Using SIESTA 5.4.2 with LDA, we search for the strain along [0001] under uniaxial stress at which the uniaxial stress of InSb (wurtzite) equals 1.90 GPa, allowing 0.20 GPa. Runs can be performed at -2.4, -1.2, +1.2 and +2.4 %, but not at any intermediate setting.

Our first run is at +1.2 % and gives 0.93 GPa. Because more stretching needs more tensile stress, a value that is too low points toward +2.4 %. That run gives 1.85 GPa. This lies within the tolerance, which completes the search.